We search for the strain along [100] under uniaxial stress that brings the band gap of TaNbO5 (Pm) to 1.74 eV, allowing 0.01 eV, using rev-vdW-DF2 in CP2K 2026.2. All crystals entered the calculations in structures previously relaxed with PBEsol. The setting can take the values -1, 0, +1 and +2 %, and runs at intermediate settings are not possible.

Starting from 0 %, the calculation returns 1.76 eV. This is too high, and one run does not show which way to go. A second run at +1 % gives 1.81 eV. Since the last step moved away from the target, we try -1 % on the other side. The result is 1.74 eV. With this, the target is met and the search is complete.